This report tracks a search: we vary the biaxial strain in the (11-20) plane for GeSn4C3 (P3m1) until its strain normal to the plane reaches 0.8 % within 0.1 %, calculating with PW91 in VASP. At present the workflow accepts just the settings -1.5, -0.75, +0.75 and +1.5 %.

Our first run uses +1.5 % and returns -1.2 %. The current value is too low, and a crystal that is stretched in a plane usually gets thinner across it. The next run therefore uses +0.75 % and returns -0.7 %. The last two runs define a straight line that meets the target at roughly -1.50 %. We take -1.5 %, the nearest available setting, and obtain 1.4 %. A straight line through the last two runs reaches the target at about -0.86 %. The nearest available setting is -0.75 %, and it gives 0.8 %. The value is close enough to 0.8 %, so no further runs follow.